Which of the crystals of two elements meets a minimum direct gap target

The search covers 14 crystals of two elements. Sought: a minimum direct gap of 2.158 eV within 0.200 eV, calculated with AM05 in Elk, one candidate per run. The crystal structures were relaxed beforehand with PBE. Known in advance for all candidates: the mean atomic mass.

```json
[
  {"candidate": "SiC (zinc blende)", "mean atomic mass (u)": 20},
  {"candidate": "SnC (P6_3mc)", "mean atomic mass (u)": 65},
  {"candidate": "SrH2 (Pnma)", "mean atomic mass (u)": 30},
  {"candidate": "LuF3 (P-3m1)", "mean atomic mass (u)": 58},
  {"candidate": "ZrO2 (P4_2/nmc)", "mean atomic mass (u)": 41},
  {"candidate": "TiO2 (fluorite)", "mean atomic mass (u)": 27},
  {"candidate": "ZrS2 (P4_2/nmc)", "mean atomic mass (u)": 52},
  {"candidate": "ZrO2 (fluorite)", "mean atomic mass (u)": 41},
  {"candidate": "HfC (P6_3mc)", "mean atomic mass (u)": 95},
  {"candidate": "CdTe (zinc blende)", "mean atomic mass (u)": 120},
  {"candidate": "In2Se3 (Imm2)", "mean atomic mass (u)": 93},
  {"candidate": "La2O3 (P6/mmm)", "mean atomic mass (u)": 65},
  {"candidate": "ZnTe (zinc blende)", "mean atomic mass (u)": 96},
  {"candidate": "RbF (rock salt)", "mean atomic mass (u)": 52}
]
```

Earlier results for crystals of two elements show that a higher mean atomic mass mostly goes with a smaller minimum direct gap. This guides the choice of the next candidate.

First candidate: ZnTe, with a minimum direct gap of 1.060 eV.

Since the value is below the target, HfC follows, with its lower mean atomic mass of 95 u. It gives 0.819 eV.

The value for HfC went the wrong way. The mean atomic mass is evidently not the only factor. A lower mean atomic mass should raise the result. Candidate La2O3 (65 u) gives 2.071 eV.

That matches the target within tolerance. The search ends with this crystal.